Target: a formation energy of -2.25 eV/atom, within 0.10 eV/atom, among 9 crystals of space group P1. Candidates are calculated one at a time with MACE-MPA-0 in MACE 0.3.16.

Mean nearest-neighbour distance from earlier calculations, by candidate:

| candidate | mean nearest-neighbour distance (Å) |
|---|---|
| NaLiLa2Hf4O12 | 2.130 |
| MnReSb8 | 2.642 |
| Zr3HfO8 | 2.102 |
| Ba3GeSnB6O16 | 1.619 |
| Zn4SiGe2SnN8 | 1.898 |
| CoCuAgRh | 2.545 |
| TiSiGeSnO8 | 1.731 |
| NiPd5Sn8 | 2.720 |
| GaBiSb2Se6 | 2.545 |

The choice relies on earlier results for crystals of space group P1: where the mean nearest-neighbour distance is larger, the formation energy is mostly higher. First candidate: MnReSb8. Its formation energy is 0.13 eV/atom. Above target. Zn4SiGe2SnN8, whose mean nearest-neighbour distance is smaller at 1.898 Å, gives -0.33 eV/atom. Too high. Next is Ba3GeSnB6O16, with the smaller mean nearest-neighbour distance of 1.619 Å, giving -2.60 eV/atom. A straight line through the last two results puts the target at a mean nearest-neighbour distance of about 1.662 Å. Nearest among those left: TiSiGeSnO8 (1.731 Å), giving -2.36 eV/atom. No remaining candidate has a mean nearest-neighbour distance between 1.731 Å and 1.898 Å, the range implied by the results so far and by the search rule. The search therefore ends without a match. Closest value: -2.36 eV/atom, for TiSiGeSnO8.